## Tuning the band gap of Se (P3_121) by biaxial strain in the (0001) plane

At which biaxial strain in the (0001) plane does the band gap of Se (P3_121) come to 0.64 eV, within 0.03 eV? I used GLLB-SC calculations in GPAW to find out. The structures used here were relaxed beforehand with PBE+D3(BJ). The answer has to come from runs at -2, -1, 0, +1 and +2 %, as I cannot run at any other setting.

At +2 %, the first run gives 1.16 eV. At the extreme setting used first, the result was too high. I therefore turned to the remaining side and ran +1 %, which gives 1.03 eV.

Drawing a straight line through the last two points puts the target at about -2.0 %. At -2 %, the closest available setting, the result is 0.63 eV. This is within the tolerance, so I ended the search here.